Which share of C replaced by Si gives C (diamond) the right mean nearest-neighbour distance

At which share of C replaced by Si does C (diamond) reach a mean nearest-neighbour distance of 1.993 Å, within 0.030 Å? We answer that by running PBEsol calculations in VASP. The runs are limited to 0, 25, 62.5, 75 and 100 %, with nothing in between.

Our first run is at 0 %, and it comes out at 1.540 Å. Here the first run already used the outermost setting and landed too low. With only one side left to try, we take 25 %, and the result is 1.686 Å. A straight line through the last two runs hits the target at about 78 %. The nearest setting we can use is 75 %, which gives 2.052 Å. If you draw a straight line through the last two points, it reaches the target near 67 %. So we go to 62.5 %, the closest available, and get 1.986 Å. So we're within the tolerance, and that ends the search.